Search over thickness of a film with (100) faces for the ionisation energy of ZnGeN2 (Pna2_1)

ZnGeN2 (Pna2_1), ionisation energy. Want 5.850 eV, within 0.010 eV. Will scan thickness of a film with (100) faces. LDA calculations in SIESTA. Before these runs, all structures were relaxed with PBEsol. We can compute at 5.4, 8.2, 10.9 and 13.6 Å and at no other settings.

Initial setting 10.9 Å. Got 5.638 eV. Too low. One run does not show which way to go. Second run at 13.6 Å: 5.604 eV.

Last step made it worse. Reversed to 8.2 Å. Value: 5.657 eV. Good direction. Not enough. Tried 5.4 Å: 5.845 eV. This meets the target of 5.850 eV. Done after four runs.